### Target maximum zone-centre phonon frequency without LO shift among crystals with the wurtzite structure

I look among 12 crystals with the wurtzite structure for one with a maximum zone-centre phonon frequency without LO shift of 265.08 cm⁻¹ within 20.00 cm⁻¹, calculating each candidate in turn with MACE-MPA-0 in MACE. The bulk modulus of each candidate is known from earlier calculations and is listed below.

\begin{tabular}{lr}
\hline
candidate & bulk modulus (GPa) \\
\hline
GeC & 177 \\
InN & 113 \\
InSb & 40 \\
CdO & 91 \\
SnC & 119 \\
InAs & 53 \\
BeO & 187 \\
ZnO & 131 \\
MgSe & 48 \\
AlN & 176 \\
InP & 65 \\
CdSe & 39 \\
\hline
\end{tabular}

Earlier results for crystals with the wurtzite structure show that those with a higher bulk modulus mostly have a higher maximum zone-centre phonon frequency without LO shift. I used this to choose among the candidates.

I start with SnC, whose maximum zone-centre phonon frequency without LO shift comes out at 488.27 cm⁻¹. Since the value is above the target, I choose InP, whose bulk modulus is lower at 65 GPa. Its result is 318.58 cm⁻¹. From a straight line through the last two points, the target should lie at a bulk modulus of about 48 GPa. Among the remaining crystals, MgSe at 48 GPa is closest. It gives 262.26 cm⁻¹. So this crystal is the one I was looking for, found after three runs.